**The pressure required for a given lattice parameter c of PHF2 (P2_12_12_1)**

For PHF2 (P2_12_12_1), the pressure is sought at which the lattice parameter c equals 7.3109 Å, within 0.0200 Å. Calculations with r2SCAN+D3(BJ), carried out in VASP, provide the answer. The available settings are restricted to 0, 1.5, 3 and 6 GPa, and no intermediate values can be computed.

A first calculation at 6 GPa yields 7.0256 Å. The next run uses 3 GPa and gives 7.1902 Å. This setting was chosen because the value so far was too low, and pressure usually shortens the lattice parameters. According to a straight line through the last two points, the target lies at about 0.8 GPa. Of the available settings, 1.5 GPa is nearest. It yields 7.3133 Å. It agrees with the target of 7.3109 Å within the tolerance, which concludes the search.